Using PBEsol in CP2K 2026.2, we search for the thickness of a film with (11-20) faces that brings the minimum direct gap of MgCdTe2 (R3m) to 1.75 eV, accepting any result within 0.04 eV. Before these calculations, the structures had already been relaxed with r2SCAN. The setup allows runs at 4.6, 6.9, 9.2 and 11.4 Å only, and nothing in between.

The search begins at 6.9 Å, with a result of 1.93 eV.

That is too high, and one run does not tell us which way to go, so we made a second run at 4.6 Å. It gives 2.50 eV.

That moved away from the target, so we turned around and ran 9.2 Å, which gives 1.90 eV.

We are closer but not there yet, so we continued in the same direction to 11.4 Å. It gives 1.75 eV.

This lies close enough to the target value of 1.75 eV, so no further runs are needed.

All runs mentioned above appear in the table below, in the same order in which they were made.

| thickness (Å) | minimum direct gap (eV) |
|---|---|
| 6.9 | 1.93 |
| 4.6 | 2.50 |
| 9.2 | 1.90 |
| 11.4 | 1.75 |